Using PET-OMat-S in UPET, I searched for the strain along [001] under uniaxial stress at which Hf3TiN2 (Amm2) has a mean nearest-neighbour distance of 2.1620 Å, within 0.0010 Å. The available runs are at -1.2, 0, +1.2 and +2.4 %, and computing at any other setting was not possible.

A first run at 0 % yields 2.1750 Å. The value so far is too high. Since stretching a crystal usually moves its atoms apart, the next setting to try is -1.2 %, which gave 2.1627 Å. That matches 2.1620 Å within tolerance, so the search is done.